The biaxial strain in the (001) plane is sought at which MgZn2CdSe4 (Pm) has a mean nearest-neighbour distance of 2.493 Å, to within 0.001 Å. The mean nearest-neighbour distance is calculated with PET-MAD-S 1.6+D3(BJ) using UPET. Calculations are available only at the following settings: -0.8, 0, +0.8 and +1.6 %.

Starting at 0 %, the calculation returns 2.482 Å.
It is known that stretching a crystal usually moves its atoms apart. As the value was too low, the search moved to +1.6 %, and the result was 2.494 Å.
This is within the tolerance, and the search was stopped after two runs.
By interpolation between the runs, the value 2.493 Å corresponds to about +1.467 %.